The task is to find, among 11 crystals of space group Pmmm, one whose density of states near the Fermi level equals 0.65 states/eV per atom to within 0.02 states/eV per atom. Candidates are calculated one after another with TPSS, using VASP 6.6.1. Earlier calculations provide the mean nearest-neighbour distance of each candidate, as listed below.

```
candidate   mean nearest-neighbour distance (Å)
Ti3NbSi4                                 2.5962
TiCoNiIr                                 2.6003
CoNiIrW                                  2.5791
TiAl2W                                   2.7140
Ti3VSi4                                  2.5644
Ti3TaSi4                                 2.5949
TiAl2Mo                                  2.7143
FeCoNi4Pt2                               2.5693
TaCoNiIr                                 2.6203
MnCoNiPt                                 2.5758
NbCoNiIr                                 2.6270
```

Among crystals of space group Pmmm, previous calculations indicate that a larger mean nearest-neighbour distance usually goes with a lower density of states near the Fermi level. This trend informs which candidate to examine next. The first candidate is TaCoNiIr, whose density of states near the Fermi level comes out as 0.48 states/eV per atom. Too low, then. Moving to a smaller mean nearest-neighbour distance leads to FeCoNi4Pt2 (2.5693 Å), for which the calculation returns 1.02 states/eV per atom. Linear estimation gives a mean nearest-neighbour distance of about 2.6042 Å for the target. Among the candidates left, TiCoNiIr lies nearest at 2.6003 Å, and its result is 0.75 states/eV per atom. No crystal emerged from this search. According to the results and the rule that steered it, the crystal in question ought to have a mean nearest-neighbour distance of between 2.6003 Å and 2.6203 Å, but none of the candidates still untried lies there. The nearest value, 0.75 states/eV per atom, belonged to TiCoNiIr.